My question here is simple: what strain along [001] under uniaxial stress brings the mean nearest-neighbour distance of W4Te3Se5 (Cm) to 2.5783 Å, give or take 0.0008 Å? To find out, I ran PBE+D3(BJ) calculations in the unnamed code. The settings available to me were limited to -0.75, 0, +0.75 and +1.5 %.

I began with 0 %, which gives 2.5804 Å.

So far the value was too high. It is well established that stretching a crystal usually moves its atoms apart, so the next setting to try was -0.75 %, and it gave 2.5765 Å. No available setting meets the target of 2.5783 Å within the tolerance. It sits between the results for -0.75 % and 0 %, which are neighbours, and the nearer one is -0.75 % at 2.5765 Å. Interpolating linearly between the two puts the target at about -0.40 %.